At which pressure does the lattice parameter c of SiO2 (P3_121) reach 5.243 Å, within 0.010 Å? Calculations with PET-OMAD-S in UPET 0.3.1 answer this. Only 0, 2, 4 and 8 GPa are possible as settings for the runs.

The first setting is 0 GPa, and it gives 5.452 Å. So far the result is too high. It is known that pressure usually shortens the lattice parameters. This points to 2 GPa as the next setting, which gives 5.372 Å. A straight line through the last two points crosses the target at about 5.2 GPa. Of the available settings, 4 GPa is nearest. It gives 5.319 Å. Drawing a straight line through the last two results puts the target near 6.9 GPa. The next run is at 8 GPa, the nearest setting available, and gives 5.250 Å. This is within the tolerance. The search is complete.